Which of 13 crystals of space group C2/m has a volume per atom of 10.508 Å³, within 0.800 Å³? Calculations with vdW-DF-cx in SIESTA, one candidate at a time, can find out. For every candidate, the mean atomic mass is known in advance, as follows.

\begin{tabular}{lr}
\hline
candidate & mean atomic mass (u) \\
\hline
NbPt2S6 & 75 \\
InS & 73 \\
Nb2PdS6 & 54 \\
SiGeSn2 & 85 \\
InSbTe3 & 124 \\
NbPt2Se6 & 106 \\
AgAuPd2 & 129 \\
Mg3Zn2Cd3S8 & 50 \\
Ga2O3 & 37 \\
NbPt2Te6 & 139 \\
Li3Al2GaO6 & 20 \\
SiGePb2 & 129 \\
AgAsBr4 & 84 \\
\hline
\end{tabular}

For crystals of space group C2/m, earlier calculations suggest that the volume per atom is mostly larger when the mean atomic mass is higher. The choice of candidates follows that trend. A calculation for InSbTe3 opens the search and yields 31.418 Å³. Too high, then. Next is Li3Al2GaO6, whose mean atomic mass of 20 u is lower, and it yields 8.592 Å³. A straight line through the last two results puts the target at a mean atomic mass of about 29 u. Of the candidates left, Ga2O3 comes nearest (37 u), and it gives 10.801 Å³. This is the crystal the search was looking for, found after three runs.